# Films that contain vanadium: looking for a chosen density of states near the Fermi level

The aim is a crystal with a density of states near the Fermi level of 1.257 states/eV per atom, within 0.030 states/eV per atom, chosen from 11 films that contain vanadium. Candidates are calculated one by one with r2SCAN in the unnamed code. The table below lists the mean nearest-neighbour distance of every candidate, taken from earlier calculations.

| candidate | crystal structure | film | mean nearest-neighbour distance (Å) |
|---|---|---|---|
| V8Au(101) | I4/mmm | 11.6 Å | 2.4600 |
| HfVN2(11-20) | P-6m2 | 4.4 Å | 1.9315 |
| VCoSi(010) | Pnma | 7.0 Å | 2.2743 |
| TaNb3V2C6(100) | C2/m | 4.6 Å | 2.0899 |
| VRu(110) | CsCl type | 12.6 Å | 2.5232 |
| VB2(10-11) | P6/mmm | 7.8 Å | 1.8705 |
| ScNb2VB4(010) | Amm2 | 5.0 Å | 2.0321 |
| Ta2VC3(010) | Immm | 4.4 Å | 2.0925 |
| V8Pt(101) | I4/mmm | 11.4 Å | 2.4731 |
| Sr2VO4(001) | I4/mmm | 6.3 Å | 2.1328 |
| HfNb2VC4(11-20) | R3m | 7.9 Å | 2.0882 |

Within films that contain vanadium, earlier results point to a trend: the mean nearest-neighbour distance and the density of states near the Fermi level mostly increase together. I choose the next candidate with this in mind. For V8Au(101), the first candidate, I find 1.167 states/eV per atom. Too low, then. I move to VRu(110), whose mean nearest-neighbour distance is larger at 2.5232 Å, and get 1.274 states/eV per atom. That meets the target 1.257 states/eV per atom within the tolerance, so the search ends with this crystal.